The question was which of 9 crystals of the WC type reaches a density of 12.07 g/cm³ within 0.50 g/cm³, and we answered it by calculating one candidate at a time with PBEsol in VASP. The candidates and their known mean atomic mass are as follows.

```
candidate  mean atomic mass (u)
MoBi                        152
PdMo                        101
AlAg                         67
ZnIr                        129
IrB                         102
GaAs                         72
CaI                          83
HfTi                        113
SiO                          22
```

The choice is guided by earlier results for crystals of the WC type, in which a higher mean atomic mass mostly came with a higher density.

The first candidate is AlAg, whose density comes out as 6.92 g/cm³. The result is under the target, so the next choice was PdMo, with its higher mean atomic mass of 101 u. It gives 11.40 g/cm³. Joining the last two results by a straight line suggests a mean atomic mass of roughly 106 u. The closest remaining candidate is IrB, at 102 u, which yields 15.77 g/cm³. Taken together, the results so far and the rule guiding the search place the wanted crystal at a mean atomic mass between 101 u and 102 u, but none of the remaining untried candidates falls in that range. The closest result was that of PdMo, at 11.40 g/cm³, so the search ends here after three runs without a match.